# Identification of a crystal of prescribed minimum optical phonon frequency among crystals of space group R-3m

The task is to find, among 12 crystals of space group R-3m, one whose minimum optical phonon frequency equals 73.6 cm⁻¹ within 4.0 cm⁻¹. Each candidate is calculated in turn with SIESTA 5.4.2 at the PBEsol+D3 level.

For each candidate, the mean atomic mass is available in advance, as shown below.

```
candidate  mean atomic mass (u)
LiInO2                    38.44
As2Te2Se                  96.80
SrMgSe2                   67.47
InCuO2                    52.59
MgZnO2                    30.42
Ca2AsCl                   47.63
NaAgBr2                   72.67
NaAgF2                    42.21
MgGeN2                    31.24
P2Te2Se                   79.22
LiInS2                    46.47
Ca2AsBr                   58.75
```

Earlier results for crystals of space group R-3m show that a higher mean atomic mass mostly goes with a lower minimum optical phonon frequency. This is used to guide the choice of candidates.

1. For MgGeN2, the first candidate, a minimum optical phonon frequency of 221.3 cm⁻¹ is calculated.
2. As the value lies above the target, P2Te2Se is selected, having a higher mean atomic mass of 79.22 u. It gives 67.0 cm⁻¹.
3. A straight line through the last two results puts the target at a mean atomic mass of about 77.17 u. Of the candidates left, NaAgBr2 comes nearest, at 72.67 u. It gives 69.7 cm⁻¹.

The crystal looked for is thus identified, its result matching the target of 73.6 cm⁻¹.